The task is to pick, from 11 crystals of space group C2/c, a crystal with a minimum direct gap of 0.65 eV within 0.10 eV. We calculate the minimum direct gap with PBEsol in GPAW, one candidate at a time. We begin from the volume per atom of each candidate, known from earlier calculations and shown in the table below.

```
candidate	volume per atom (Å³)
MgSiO3	10.9
PdAs2	19.3
FeSbO2F2	13.0
CaTiSiO5	11.5
FeAs4	17.9
YNbO4	12.0
CsGaTe2	38.5
Li7TaAs4	18.4
LuTaO4	11.7
KFeS2	22.9
Li7NbAs4	18.4
```

The choice is guided by a trend seen in earlier results for crystals of space group C2/c: a larger volume per atom mostly comes with a smaller minimum direct gap. A first calculation for Li7TaAs4 yields a minimum direct gap of 1.75 eV. The result is too high. Following the rule of thumb, we pick KFeS2, which has a larger volume per atom of 22.9 Å³, and obtain 0.63 eV. This crystal is the one we were looking for, found after two runs.